This entry searches 10 crystals of space group P-3m1 for one whose maximum zone-centre phonon frequency without LO shift is 146.3 cm⁻¹ to within 20.0 cm⁻¹. Candidates are calculated one after another with PBE, using the unnamed code.

The table below lists the bulk modulus for each candidate, taken from earlier calculations.

```
candidate   bulk modulus (GPa)
Mg2PbSe2S                 58.4
AlGaCu2O4                158.8
CdSnPb4Te6                40.0
TiMo2N3                  322.4
AgPtSn2                   78.6
ZrTi2Pb3O9               117.6
AuRhSn2                  103.0
YIn2N3                   156.1
CuAg3Sn4                  64.0
SnPb2Se3                  47.2
```

Within crystals of space group P-3m1, previous results suggest that a higher bulk modulus usually comes with a higher maximum zone-centre phonon frequency without LO shift, so the bulk modulus serves as a guide.

The first candidate is AlGaCu2O4, with a calculated maximum zone-centre phonon frequency without LO shift of 745.9 cm⁻¹.

The value is too high, which points to a lower bulk modulus. The next choice, CdSnPb4Te6 at 40.0 GPa, yields 122.9 cm⁻¹.

By a linear estimate from the last two results, the target corresponds to a bulk modulus near 44.5 GPa. The closest remaining candidate is SnPb2Se3 (47.2 GPa), which yields 147.1 cm⁻¹.

With this the result falls inside the tolerance, which identifies the crystal that was looked for.